## Mg3TeC (Pm-3m): finding the biaxial strain in the (001) plane that gives a chosen minimum optical phonon frequency

Goal: find the biaxial strain in the (001) plane at which Mg3TeC (Pm-3m) has a minimum optical phonon frequency of 109.7 cm⁻¹ (±0.7 cm⁻¹). All runs used PBEsol in VASP. Runs are only available at -1.2, 0, +1.2 and +2.4 %.

First run at 0 %, result 116.1 cm⁻¹. Too high. With one point the direction is unclear, so a second run at -1.2 % gives 116.2 cm⁻¹. That made it worse, so the next run is at +1.2 % on the other side, giving 109.5 cm⁻¹. That meets the target of 109.7 cm⁻¹ within the tolerance, so no further runs are needed. An interpolation between the runs puts exactly 109.7 cm⁻¹ at about +1.16 %.